Searching among crystals of space group R3m for a given effective electron mass

The goal is a crystal with an effective electron mass of 0.255 mₑ, within 0.010 mₑ, from among 12 crystals of space group R3m. Each candidate is computed separately using GLLB-SC in GPAW. The crystal structures were relaxed beforehand with PBE. Earlier calculations give the band gap for every candidate. The values are as follows.

| candidate | band gap (eV) |
|---|---|
| ZrSiC2 | 2.1 |
| CdPbSe2 | 2.1 |
| Tl3SbTe3 | 1.3 |
| Sr2ClF3 | 10.7 |
| ZnPbTeSe | 1.9 |
| BaMgTeSe | 3.4 |
| Sr2IBrCl2 | 7.7 |
| SrTiSnPbO6 | 5.0 |
| SiSnC2 | 1.9 |
| K4BeAsP | 3.2 |
| AlGaAsP | 1.9 |
| ZnSiN2 | 1.7 |

Among crystals of space group R3m, a larger band gap has mostly gone with a larger effective electron mass in earlier results. The choice of candidates follows this.

Starting with CdPbSe2, the result is 0.300 mₑ. Since the value is too high, the search moves to a smaller band gap. ZnSiN2, with 1.7 eV, gives 0.250 mₑ. The search is complete. This crystal is the one that was looked for.